The runs below search 11 crystals that contain selenium for one with a band gap of 0.671 eV, within 0.040 eV. Candidates are taken in turn, and each is calculated with PBE in VASP. Values of the formation energy for all candidates, taken from earlier calculations, appear in the following table.

```
candidate   structure  formation energy (eV/atom)
LuScSe3          R-3c                      -1.490
Mg2SnSe3        P-3m1                      -0.933
HgAsSe2          R-3m                      -0.029
Cd2Hg2SeS3       Pmm2                      -0.379
LiPSe2             Cm                      -0.499
MgHgSe2          P3m1                      -0.712
CdSnTeSe          R3m                      -0.356
Cd6Se5S          C2/m                      -0.475
Zn3CdSe4        P-43m                      -0.673
Zn2InAgSe4      I-42m                      -0.552
MgZn5Se3S3       P3m1                      -0.843
```

Among crystals that contain selenium, earlier results indicate that a higher formation energy mostly goes with a smaller band gap, so the search was steered by the formation energy of each candidate.

The search starts with HgAsSe2, whose band gap comes out at 0.000 eV. The value falls short, so Zn2InAgSe4 is calculated next, as its formation energy of -0.552 eV/atom is lower. This gives 0.380 eV. From a straight line through the previous two points, the target should correspond to a formation energy of about -0.953 eV/atom. The candidate nearest to this is Mg2SnSe3, with -0.933 eV/atom, which gives 0.656 eV. That result matches the target of 0.671 eV, so this crystal is the one that was sought.